# Solution: picking one of the crystals that contain magnesium with a set maximum zone-centre phonon frequency without LO shift

From 9 crystals that contain magnesium, find one with a maximum zone-centre phonon frequency without LO shift of 190 cm⁻¹, to within 10 cm⁻¹. Candidates are calculated singly with SevenNet-0 in SevenNet.

From earlier calculations, the candidates have the mean nearest-neighbour distances shown in the table.

```
candidate,mean nearest-neighbour distance (Å)
MgHg5Se3S3 (P3m1),2.608
MgZn2CdS4 (P3m1),2.400
MgZnBr4 (Cmmm),2.585
MgCd2NiO4 (P3m1),2.058
Sr2MgPb2O7 (P-42_1m),2.113
MgF2 (rutile),2.009
Mg2HfSnO6 (P4/mmm),2.173
MgCoAu (Amm2),2.560
MgHgBi (P4/nmm),3.008
```

For crystals that contain magnesium, earlier results suggest that a larger mean nearest-neighbour distance mostly comes with a lower maximum zone-centre phonon frequency without LO shift. The candidates are picked with this in mind.

Candidate one, MgCoAu, has a maximum zone-centre phonon frequency without LO shift of 297 cm⁻¹.

To bring the value down, MgHg5Se3S3 is taken next, since its mean nearest-neighbour distance is larger (2.608 Å). The result is 303 cm⁻¹.

The rule of thumb fails for MgHg5Se3S3, whose result moved away from the target. Since mean nearest-neighbour distance does not settle it alone, the search goes on. Since the value is too high, the search moves to a larger mean nearest-neighbour distance. The choice is MgHgBi (3.008 Å), which gives 190 cm⁻¹.

Match found. The search is complete after three runs.